At which biaxial strain in the (001) plane does the band gap of Ta2O5 (Pmm2) come to 2.514 eV, within 0.010 eV? Calculations with r2SCAN, carried out in VASP, are used to answer this. The crystal structures had been relaxed with PBE before these calculations. Calculations can be carried out only at the following settings: -2, -1, 0, +1 and +2 %.

At -1 %, the first calculation yields 2.468 eV. This value is too low. Since a single run does not show in which direction to move, a second run is made at 0 %. It gives 2.408 eV. A linear estimate from the last two results places the target at about -1.8 %. The closest setting available, -2 %, gives 2.519 eV. This result is acceptable within the tolerance, which ends the search.